It is to be found which of 13 crystals of the NiAs type reaches a density of 7.101 g/cm³ to within 0.300 g/cm³. For this, MACE-MPA-0 calculations in MACE are run on one candidate at a time.

The table below lists the known mean atomic mass of each candidate.

| candidate | mean atomic mass (u) |
|---|---|
| InN | 64 |
| ZnSe | 72 |
| FeTe | 92 |
| WP | 107 |
| GaSe | 74 |
| ZrSe | 85 |
| ZnTe | 96 |
| VP | 41 |
| AgRu | 104 |
| CoS | 45 |
| ZnS | 49 |
| PdSb | 114 |
| WSb | 153 |

In choosing candidates, use is made of earlier results for crystals of the NiAs type, in which a higher density was mostly found where the mean atomic mass was higher.

A first calculation was made for ZnS, giving 4.863 g/cm³. To bring the result up, a candidate with a higher mean atomic mass is needed. The next calculation is for ZnSe, with a mean atomic mass of 72 u, and gives 6.186 g/cm³. According to a straight line through the last two results, a mean atomic mass of about 88 u is needed. The nearest remaining candidate, ZrSe (85 u), gave 7.018 g/cm³. Since this crystal meets the target, it is taken as the result of the search, which required three runs.